We looked among 16 crystals of space group Cm that contain sulfur for one whose density of states near the Fermi level came to 0.178 states/eV per atom, within 0.020 states/eV per atom, calculating one candidate after another with PBE+D3(BJ) in GPAW. For each candidate, the mean nearest-neighbour distance was known from previous calculations. These values are collected in the following table.

```
candidate   mean nearest-neighbour distance (Å)
Ti2Se3S                                  2.4722
ReMo2Se3S3                               2.4351
ZrMoS4                                   2.4414
ReW2S6                                   2.4007
TiMoS4                                   2.3975
WSnS4                                    2.4394
ReMoSe2S2                                2.4257
PtIrTe2S2                                2.4949
ReMo2S6                                  2.3876
TiSnSe3S                                 2.5465
VWS4                                     2.3578
ZrSnSe2S2                                2.6027
TaWS4                                    2.4227
Nb2AsPS6                                 2.2172
NbMo2Se3S3                               2.4482
Hf3Te2Se3S                               2.6560
```

Earlier results for crystals of space group Cm that contain sulfur showed that those with a larger mean nearest-neighbour distance mostly had a lower density of states near the Fermi level, and this guided the choice.

The calculation for NbMo2Se3S3, the first candidate, gave 0.371 states/eV per atom. With the result too high, the next pick was ZrSnSe2S2, whose mean nearest-neighbour distance was larger at 2.6027 Å. It gave 0.184 states/eV per atom. The match was close enough to 0.178 states/eV per atom, and the search among the crystals ended with this one.